Goal: find a crystal among 12 crystals that contain niobium with a Debye temperature of 325 K ± 10 K. Each candidate gets its own PET-MAD-S 1.6 run in UPET. The table lists the mean nearest-neighbour distance of each candidate, known from previous calculations.

| candidate | mean nearest-neighbour distance (Å) |
|---|---|
| TiNbSiC (R3m) | 2.280 |
| NbCu (Cmcm) | 2.597 |
| Nb4W3Mo (Pm) | 2.770 |
| MgNbMo2 (P2/m) | 2.686 |
| TaNb (CsCl type) | 2.870 |
| Nb6Si2CN3 (Amm2) | 2.297 |
| NbAl6W (P4/mmm) | 2.693 |
| Ti2NbGe6 (C222) | 2.638 |
| HfNbAlC (P-3m1) | 2.380 |
| TaNb3Bi2As2 (Cm) | 2.676 |
| Ta2NbW5 (I4/mmm) | 2.780 |
| TaNbSe8 (P422) | 2.571 |

Among crystals that contain niobium, a larger mean nearest-neighbour distance has mostly gone with a lower Debye temperature in earlier results, so the search uses that as a guide.

Candidate 1 is TaNb, with a Debye temperature of 185 K. Too low. Going to a smaller mean nearest-neighbour distance, I picked TaNb3Bi2As2 (2.676 Å), which gives 330 K. So this crystal is the one, and no further candidates need checking.